## A search among crystals that contain aluminium for a given minimum direct gap

Which of 16 crystals that contain aluminium has a minimum direct gap of 2.54 eV, within 0.10 eV? The minimum direct gap is calculated for one candidate at a time, with WC in FLEUR MaX-R8.1. All structures come from an earlier relaxation with LDA. The candidates and their known mean atomic masses are listed below.

| candidate | structure | mean atomic mass (u) |
|---|---|---|
| Al2CS | P3m1 | 24.5 |
| AlGaIn2O6 | P-6m2 | 42.2 |
| Al3BN4 | P-43m | 18.5 |
| AlIn2Sb3 | P3m1 | 103.7 |
| LuAlGa2S6 | R3 | 53.4 |
| TaMnAlCo | F-43m | 80.5 |
| Al4AsP3 | Pmm2 | 34.5 |
| AlCdS2Cl | P2/m | 47.8 |
| La2AlGaO6 | R-3 | 47.1 |
| YScAlN3 | P3m1 | 33.8 |
| ScAlInN3 | C2/m | 38.1 |
| AlCuO2 | P6_3/mmc | 30.6 |
| Al2CS | R3m | 24.5 |
| ScAlN2 | P4/mmm | 25.0 |
| GaAlN2 | P-4m2 | 31.2 |
| ScAl3N4 | P-43m | 22.7 |

For crystals that contain aluminium, earlier results link the mean atomic mass and the minimum direct gap. A higher mean atomic mass mostly means a smaller minimum direct gap. The choice of candidates follows this rule.

First, Al3BN4 is calculated. The result is 3.29 eV. This is too high, so the next candidate has a higher mean atomic mass: YScAlN3, with 33.8 u. It gives 1.36 eV. The result is below the target. The next choice is ScAl3N4, with a lower mean atomic mass of 22.7 u. It gives 3.69 eV. The last two results, on a straight line, put the target near 28.2 u in mean atomic mass. The nearest remaining candidate, AlCuO2 (30.6 u), gives 2.50 eV. The value fits the target within the tolerance. The search ends after four runs.